## A screen of crystals that contain vanadium for a chosen effective electron mass

The task is to find, among 11 crystals that contain vanadium, a crystal whose effective electron mass is 1.88 mₑ, within 0.08 mₑ. Each candidate is calculated in turn with PBEsol as implemented in Quantum ESPRESSO.

The minimum direct gap of each candidate is known from earlier calculations and is listed in the following table.

```
candidate     structure  minimum direct gap (eV)
VInO4            I4_1/a                      1.7
MgVAsO6              Cm                      2.3
Sr2VGaO6          Fm-3m                      1.6
NbVWO8               Cm                      1.9
Ta3VO10             P-4                      2.3
Ca3V2O8            C2/m                      3.6
VCoSi      half-Heusler                      1.0
NbVAg2O6          Fm-3m                      0.4
VInCd2O6           C2/m                      1.2
NbVMoO8              Cm                      1.6
V2AlGaO8            P-1                      2.0
```

In crystals that contain vanadium, as earlier results show, those with a larger minimum direct gap mostly also have a larger effective electron mass. The search is directed accordingly.

A first calculation for VInCd2O6 yields 1.07 mₑ.

This is too low, so a crystal with a larger minimum direct gap comes next: NbVWO8, whose minimum direct gap is 1.9 eV. It gives 0.74 mₑ.

The result for NbVWO8 moved away from the target, against the rule of thumb, so the minimum direct gap is not all that counts. The search continues. Since the result is too low, the next candidate should have a larger minimum direct gap. We choose Ca3V2O8, with 3.6 eV, and obtain 1.92 mₑ.

This value agrees with the target of 1.88 mₑ within the tolerance, so this crystal is the one looked for.